**Finding the pressure that gives Ba2TiTaO6 (Fm-3m) a target mean nearest-neighbour distance**

Here we search for the pressure that brings the mean nearest-neighbour distance of Ba2TiTaO6 (Fm-3m) to 2.1821 Å within 0.0007 Å, using r2SCAN in GPAW 26.7.0. Keep in mind that runs are possible only at 0, 1.5, 3 and 4.5 GPa.

Our first calculation is at 0 GPa. It gives 2.1916 Å. So far the result is too high. We know that pressure usually brings the atoms closer together, and this tells us which side to move to. The next setting is 1.5 GPa, and it gives 2.1865 Å. Drawing a straight line through the last two points, we expect the target at about 2.8 GPa. At 3 GPa, the nearest setting we can use, the result is 2.1816 Å. This matches the target of 2.1821 Å within the tolerance, so the search stops after three runs.